To find a crystal among 12 crystals that contain tin whose mean nearest-neighbour distance equals 1.83 Å within 0.04 Å, we calculated the mean nearest-neighbour distance candidate by candidate using MACE-MPA-0 in MACE.

The mean atomic mass of each candidate is already known and is listed in the following table.

| candidate | structure | mean atomic mass (u) |
|---|---|---|
| CuSnO3 | Pca2_1 | 46.05 |
| GeSn9 | R3m | 114.10 |
| BaSr3Zr2Sn2O12 | I4mm | 50.60 |
| Cu3Ag3Sn2 | P-6m2 | 93.96 |
| Au2PdSn2Sb | P-4m2 | 143.26 |
| SiGe2Sn | Cm | 73.01 |
| Lu2Sn2O7 | Fd-3m | 63.58 |
| Si4Ge4SnPb3 | Cm | 95.26 |
| SiSn3O8 | P-4m2 | 42.68 |
| LiNi3Cu3Sn | Amm2 | 61.55 |
| HfSnO4 | P4/mmm | 60.20 |
| Ba3GeSnB6O16 | P1 | 34.23 |

Among crystals that contain tin, earlier results indicate that a higher mean atomic mass is mostly accompanied by a larger mean nearest-neighbour distance. This relation was used to select the next candidate.

The first candidate, HfSnO4, gives a mean nearest-neighbour distance of 2.20 Å. The value exceeds the target, and we therefore selected Ba3GeSnB6O16, whose mean atomic mass of 34.23 u is lower. Its calculation gives 1.62 Å. A straight line through the last two results puts the target at a mean atomic mass of about 43.63 u. Of the candidates left, SiSn3O8 comes nearest, with 42.68 u. It gives 1.80 Å. This crystal is therefore the one sought, and the search ended after three runs.